### Matching a chosen substitution energy among tellurium-doped crystals that contain phosphorus: a worked exercise

Exercise: search 15 tellurium-doped crystals that contain phosphorus for a substitution energy of 0.93 eV. The tolerance is 0.10 eV. We calculate one candidate at a time with PBE in VASP 6.6.1.

For each candidate, the distance to the site's neighbours is known from earlier work. We list them here.

<table>
<tr><th>candidate</th><th>crystal structure</th><th>defect</th><th>mean distance to neighbours (Å)</th></tr>
<tr><td>Nb4AsP3</td><td>Pmm2</td><td>Te-doped, cell of 32 atoms</td><td>2.707</td></tr>
<tr><td>BaPtP</td><td>P2_13</td><td>Te-doped, cell of 24 atoms</td><td>2.743</td></tr>
<tr><td>Mg2PCl</td><td>R3m</td><td>Te-doped, cell of 28 atoms</td><td>2.815</td></tr>
<tr><td>Al2AsP</td><td>P3m1</td><td>Te-doped, +1.2% biaxial strain in the (0001) plane, cell of 36 atoms</td><td>2.710</td></tr>
<tr><td>Al3InSb2AsP</td><td>Pmm2</td><td>Te-doped, cell of 32 atoms</td><td>2.813</td></tr>
<tr><td>MoP</td><td>WC type</td><td>Te-doped, −0.8% biaxial strain in the (0001) plane, cell of 36 atoms</td><td>2.595</td></tr>
<tr><td>Al4AsP3</td><td>R3m</td><td>Te-doped, cell of 32 atoms</td><td>2.685</td></tr>
<tr><td>Al6Sb2As3P</td><td>Cm</td><td>Te-doped, cell of 36 atoms</td><td>2.758</td></tr>
<tr><td>AlInSbP</td><td>R3m</td><td>Te-doped, cell of 28 atoms</td><td>2.833</td></tr>
<tr><td>Ca3Hg3As2P</td><td>P3</td><td>Te-doped, cell of 27 atoms</td><td>3.304</td></tr>
<tr><td>CsMn2P2</td><td>I4/mmm</td><td>Te-doped, cell of 25 atoms</td><td>2.553</td></tr>
<tr><td>AlIn5P6</td><td>P-4m2</td><td>Te-doped, cell of 24 atoms</td><td>2.892</td></tr>
<tr><td>BP</td><td>wurtzite</td><td>Te-doped, cell of 36 atoms</td><td>2.204</td></tr>
<tr><td>AlP</td><td>zinc blende</td><td>Te-doped, cell of 32 atoms</td><td>2.704</td></tr>
<tr><td>Al4SbAsP2</td><td>R3m</td><td>Te-doped, cell of 32 atoms</td><td>2.707</td></tr>
</table>

For tellurium-doped crystals that contain phosphorus, earlier results link the distance to the site's neighbours to the substitution energy. A larger distance to the site's neighbours mostly comes with a lower substitution energy. The search follows this trend. The first candidate is Te-doped Al4SbAsP2. Its substitution energy comes out as 0.06 eV. The result falls short of the target. The next candidate should have a smaller distance to the site's neighbours. We take Te-doped CsMn2P2, whose distance to the site's neighbours is 2.553 Å, and obtain 0.93 eV. The tolerance is met. We have found the crystal after two runs.